A formation energy of -0.40 eV/atom, within 0.10 eV/atom, is sought among 13 crystals that contain zinc. Candidates are calculated one after another with PBE+U in VASP.

Each candidate's mean atomic mass is known beforehand, as listed below.

| candidate | structure | mean atomic mass (u) |
|---|---|---|
| Gd3ZnGa8Ag2 | Immm | 94 |
| ZnCrCd3O6 | Cc | 50 |
| Gd2Zn3Fe14C2 | C2/m | 63 |
| Zn2InFeO5 | P6_3/mmc | 42 |
| Ba3MnZnO6 | R-3c | 57 |
| VZn2P2O9 | I4cm | 28 |
| V2ZnO4 | I4_1/a | 33 |
| Na2ZnCoF7 | Ima2 | 28 |
| GdEr4Zn5 | P4/mmm | 115 |
| Eu10Zn3AlRu6 | R3 | 117 |
| Rb2Zn2Co4O7 | P4_2/mnm | 43 |
| ZnFe4CoO8 | F-43m | 34 |
| Mn9Zn2CuO16 | C2 | 34 |

Earlier results for crystals that contain zinc suggest a rule. A higher mean atomic mass mostly comes with a higher formation energy. Candidates were chosen with this in mind.

1. First, Zn2InFeO5 is tried. It gives a formation energy of -1.80 eV/atom.
2. The value is too low. The search moves to a higher mean atomic mass. Gd3ZnGa8Ag2, with 94 u, gives -0.44 eV/atom.

This crystal is therefore the one sought.